Among 14 crystals of space group P-3m1, we are looking for one with a maximum zone-centre phonon frequency without LO shift of 623.1 cm⁻¹, within 9.0 cm⁻¹. We compute the maximum zone-centre phonon frequency without LO shift for one crystal after another, using PBE+D3(BJ) in VASP. Each candidate's bulk modulus is already known from earlier calculations, and the table collects them:

```
candidate    bulk modulus (GPa)
In2SeS                    28.49
GaInSe2                   28.14
SnSeS                     34.94
Ga2SeS                    33.04
Zr3HfSe8                  35.66
TiSnSe4                   38.03
GeSeS                     39.04
ZrHfSe4                   37.07
SnBi2Sb2Te7               41.21
GaInTeSe                  27.47
Al2S3                     46.92
Hf2TiSe6                  37.74
Li2MgO2                  118.78
Sc2Zn2S5                  56.11
```

To choose the next candidate, we lean on earlier results for crystals of space group P-3m1, which show that those with a higher bulk modulus mostly have a higher maximum zone-centre phonon frequency without LO shift.

The first candidate is ZrHfSe4, which gives 258.7 cm⁻¹.

As the result falls short of the target, Li2MgO2, with a higher bulk modulus of 118.78 GPa, is calculated next and gives 617.0 cm⁻¹.

That matches the target of 623.1 cm⁻¹, and we can stop after two runs.